## Adjusting the volume per atom of Ge (P6_3/mmc) by varying the biaxial strain in the (0001) plane

To determine the biaxial strain in the (0001) plane at which Ge (P6_3/mmc) attains a volume per atom of 24.367 Å³, within 0.070 Å³, a series of GFN1-xTB calculations was carried out in tblite. Only the settings -4.5, -3, -1.5 and 0 % can be examined, as the runs are restricted to these values.

The search begins at −4.5 %, where the value is 22.965 Å³. Because stretching a crystal usually gives it more volume, a result that is too low points to the side of the range where −1.5 % lies, and the run at that setting gave 23.894 Å³. According to a linear estimate from the last two runs, the target lies near 0.0 %. At 0 %, the nearest setting available, the calculation yields 24.381 Å³. This is close enough to the target of 24.367 Å³, and the search ended after three runs.